Let's search 9 crystals with the Heusler structure for one whose elastic constant C12 comes to 168 GPa, within 4 GPa, calculating one candidate at a time with r2SCAN in VASP.

We can write down the volume per atom for each candidate, since earlier calculations already give it:

<table>
<tr><th>candidate</th><th>volume per atom (Å³)</th></tr>
<tr><td>GaFeCo2</td><td>11.38</td></tr>
<tr><td>MgCdAg2</td><td>18.32</td></tr>
<tr><td>MgNi2Sn</td><td>14.25</td></tr>
<tr><td>ZrFe2Sn</td><td>14.89</td></tr>
<tr><td>AlGaRu2</td><td>13.38</td></tr>
<tr><td>LaMg2Ag</td><td>23.65</td></tr>
<tr><td>LaTlHg2</td><td>26.75</td></tr>
<tr><td>HfRu2Sn</td><td>16.38</td></tr>
<tr><td>ZrAlCu2</td><td>14.92</td></tr>
</table>

Because earlier results for crystals with the Heusler structure show a larger volume per atom mostly paired with a lower elastic constant C12, the volume per atom guides which candidate to try. Starting with HfRu2Sn, we get an elastic constant C12 of 137 GPa. This undershoots. The search turns to AlGaRu2, whose volume per atom is smaller at 13.38 Å³. The result is 168 GPa. So this is the crystal we were looking for.